Finding which of the 11 crystals of space group R3m has an elastic constant C11 of 148.4 GPa, within 6.0 GPa, meant calculating the candidates one after the other, which I did with PET-OMat-S in UPET 0.3.1.

Each candidate's mean nearest-neighbour distance was already available from earlier calculations, and the table below lists them.

\begin{tabular}{lr}
\hline
candidate & mean nearest-neighbour distance (Å) \\
\hline
NbSn2B & 2.5227 \\
CuSbSe2 & 2.5184 \\
Al5AsP4 & 2.3916 \\
Si5GeC4 & 1.9478 \\
Al2Ga2PdGe & 2.5633 \\
Ga2In3As3P2 & 2.5299 \\
Cd7Te5Se2 & 2.7881 \\
Al3AsSe3 & 2.5862 \\
Y2ZnP2Br2 & 2.5750 \\
In5Bi2Sb3 & 2.8967 \\
ZrCrSiC & 2.2217 \\
\hline
\end{tabular}

The choice was guided by earlier results for crystals of space group R3m, where those with a larger mean nearest-neighbour distance mostly have a lower elastic constant C11.

The search began with Si5GeC4, at 318.5 GPa. Since the result was above the target, I moved to CuSbSe2, with a larger mean nearest-neighbour distance of 2.5184 Å, and got 22.6 GPa. A straight line through the last two results puts the target at a mean nearest-neighbour distance of about 2.2758 Å. Of the crystals left, ZrCrSiC comes nearest, at 2.2217 Å, and it gave 208.7 GPa. From a straight line through the last two results I estimated a mean nearest-neighbour distance of about 2.3178 Å, and Al5AsP4, at 2.3916 Å, was the closest one still untried. Its result was 147.7 GPa. That makes this crystal the one being looked for, and the search stops here.